## Which share of Ge replaced by Sn sets the Debye temperature of Ge (diamond) to a given value

Target: Debye temperature of Ge (diamond) equal to 273.5 K within 20.0 K, varying share of Ge replaced by Sn. Method PET-OMAD-S, code UPET 0.3.1. Only 0, 37.5, 50, 87.5 and 100 % can be run, and nothing in between.

At 50 % the result is 230.0 K.

That is too low, and one run does not show which direction helps, so I ran 100 % as well: 184.0 K.

From a linear estimate the target lies at about 3 %, so next is 0 %, the closest available. It gives 318.0 K.

A straight-line estimate through the last two runs gives about 33 %. Running the nearest setting, 37.5 %, yields 237.0 K.

No setting hits the target. 0 % and 37.5 % are neighbours and bracket 273.5 K, but neither result is within the tolerance. The closest is 37.5 %, at 237.0 K. Linear interpolation between the two puts the target at about 21 %.

For reference, here are the runs in the sequence they were done.

<table>
<tr><th>share replaced (%)</th><th>elastic Debye temperature (K)</th></tr>
<tr><td>50</td><td>230.0</td></tr>
<tr><td>100</td><td>184.0</td></tr>
<tr><td>0</td><td>318.0</td></tr>
<tr><td>37.5</td><td>237.0</td></tr>
</table>